Target: a maximum zone-centre phonon frequency without LO shift of 468 cm⁻¹ ± 1 cm⁻¹ for PbO (single layer), by adjusting the biaxial strain in its plane. Calculations: PBEsol, GPAW 26.7.0. Only the settings 0, +0.5, +1 and +1.5 % are available for runs.

Starting at 0 %, the result is 483 cm⁻¹.

+0.5 % is tried next and gives 478 cm⁻¹. It was the only direction left, because the first run used an extreme setting and its value was too high.

A straight line through the two latest runs hits the target near +1.50 %, so the next run is at +1.5 %. It gives 467 cm⁻¹.

The result lies within the tolerance, and the search ends after three runs.